The bulk modulus of GaSb (zinc blende) depends on the share of Sb replaced by As. We look for the share of Sb replaced by As that gives 56.3 GPa, within 1.0 GPa. For this we run PET-OMat-S calculations in UPET. Settings in between cannot be run. The allowed settings are 0, 25, 50, 75 and 100 %.

The first setting tried is 75 %. It yields 54.2 GPa. The value is too low. To find the direction, we try 100 %. This gives 59.0 GPa. No setting meets the tolerance. The neighbouring settings 75 % and 100 % bracket the target of 56.3 GPa. The closest result comes from 75 % and is 54.2 GPa. A straight line between the two results gives about 86 % for the target.